Using PET-OMat-S in UPET, we look for the biaxial strain in the (0001) plane at which the volume per atom of Ga5As4P (R3m) equals 23.402 Å³ to within 0.030 Å³. Keep in mind that calculations are available only at 0, +0.5, +1 and +1.5 %, so the answer has to be one of these settings.

At +1 %, the first calculation yields 23.582 Å³. So far the result is too high. Recall that stretching a crystal usually gives it more volume. Following that, we try +0.5 % next and obtain 23.399 Å³. This meets the target of 23.402 Å³ within the tolerance, so no further runs are needed.